I wanted to know at which shear strain between [1-100] and [11-20] the minimum direct gap of CdPTe3 (R-3) reaches 0.48 eV, within 0.01 eV. I answered this with calculations using rev-vdW-DF2 in Quantum ESPRESSO. Only the settings 0, +1.8, +3.6 and +5.4 % are open to calculation here.

A first calculation at +5.4 % gives 0.36 eV. At the extreme setting used first, the result was too low. I therefore turned to the remaining side and ran +1.8 %, which gives 0.44 eV. A straight line through the last two runs reaches the target at about 0.0 %. The nearest setting available is 0 %, which gives 0.48 eV. This is within the tolerance, so I ended the search here.